The task is to find the pressure at which ZnCrFeHg (P4mm) has a change in volume per atom of -4.1 %, within 0.2 %. I use SevenNet-0 in SevenNet 0.13.0 for the calculations. Keep in mind that the calculations cover just 2, 4, 6 and 8 GPa. Values in between were not computed.

My first run, at 4 GPa, gives -3.0 %. This is too high, and one run does not tell me which way to go. So I make a second run at 6 GPa, which gives -4.2 %. That is within the tolerance, which ends the search. Exactly -4.1 % would lie at about 5.83 GPa, interpolating between the runs.